Target: an elastic constant C11 of 69.20 GPa, within 5.00 GPa. The candidates are 8 crystals with the fluorite structure. We run PBE calculations in GPAW 26.7.0, one crystal after another.

We already have mean nearest-neighbour distances for all candidates from earlier calculations. They are listed below.

```
candidate  mean nearest-neighbour distance (Å)
NiCu2                                    2.381
NiSi2                                    2.360
NbH2                                     1.970
PbCl2                                    3.055
NiAs2                                    2.540
SrCl2                                    3.052
BaCl2                                    3.198
CaCl2                                    2.918
```

We pick candidates using earlier results for crystals with the fluorite structure. In that group, a larger mean nearest-neighbour distance mostly means a lower elastic constant C11. First up is NbH2, with an elastic constant C11 of 276.56 GPa. The result is above the target. The next candidate should have a larger mean nearest-neighbour distance. We take BaCl2, whose mean nearest-neighbour distance is 3.198 Å, and get 51.45 GPa. Drawing a straight line through the last two results gives a mean nearest-neighbour distance of about 3.101 Å. We pick PbCl2, whose mean nearest-neighbour distance of 3.055 Å is closest. It gives 66.52 GPa. This crystal matches the target within the tolerance. The search is done.